The task was to identify which of 8 crystals that contain aluminium has a band gap of 6.5 eV within 0.2 eV. The band gap was computed successively for individual candidates with PBE+D4 in the unnamed plane-wave code. For all candidates, the mean atomic mass is known in advance, as listed below.

| candidate | mean atomic mass (u) |
|---|---|
| Lu2AlSb2 (Immm) | 124 |
| PtAl2 (fluorite) | 83 |
| ZnAl2O4 (spinel) | 26 |
| LaAlO3 (cubic perovskite) | 43 |
| AlN (zinc blende) | 20 |
| CdAl2O4 (spinel) | 33 |
| LiAlO2 (R-3m) | 16 |
| Al2O3 (C2/m) | 20 |

Among crystals that contain aluminium, a higher mean atomic mass has mostly been found together with a smaller band gap in earlier results, and the selection of candidates was guided accordingly.

1. We began with CdAl2O4, for which the band gap is 2.8 eV.
2. As the result falls short of the target, we turned to a crystal with a lower mean atomic mass, namely LiAlO2 (16 u), which yields 6.4 eV.

Thus LiAlO2, with a result of 6.4 eV, fulfils the target of 6.5 eV.